I searched 15 crystals that contain hafnium for a formation energy of -0.8409 eV/atom, allowing 0.1000 eV/atom. The calculations were made with LDA in VASP, one candidate after another. For each candidate, the mean nearest-neighbour distance has been calculated previously and is given in the following table.

| candidate | structure | mean nearest-neighbour distance (Å) |
|---|---|---|
| Hf5SiN8 | I-4 | 1.9188 |
| HfTi3Si4 | Pmc2_1 | 2.4712 |
| HfWO4 | P2_1/c | 1.9962 |
| HfTiO4 | Pc | 1.8997 |
| HfSiC2 | P3m1 | 1.9346 |
| Hf4W3 | Imm2 | 2.6683 |
| ZrHfTa2W2 | Pmma | 2.8161 |
| BaSrHfSnO6 | P4mm | 2.1897 |
| HfZn2Ga | P4/mmm | 2.7538 |
| Zr6HfCN6 | Cm | 2.2510 |
| HfWB2 | Amm2 | 2.1053 |
| ZrHfV2Si4 | Pm | 2.4724 |
| Hf3SnSe8 | C2/m | 2.6032 |
| CaLa2HfO6 | P2_1/c | 2.1374 |
| ZrHf2Se2S4 | C2/m | 2.5389 |

Among crystals that contain hafnium, a larger mean nearest-neighbour distance has mostly gone together with a higher formation energy in earlier results, and this guided the search.

The first candidate was HfWO4, for which the formation energy came out as -2.9572 eV/atom. This value is too low. A larger mean nearest-neighbour distance was called for, so I chose ZrHfV2Si4, at 2.4724 Å, which gave -0.6722 eV/atom. The last two results, taken on a straight line, point to a mean nearest-neighbour distance of about 2.4372 Å. With 2.4712 Å, HfTi3Si4 comes nearest of the remaining candidates, and its result was -0.8512 eV/atom. This crystal is therefore the one sought, found after three runs.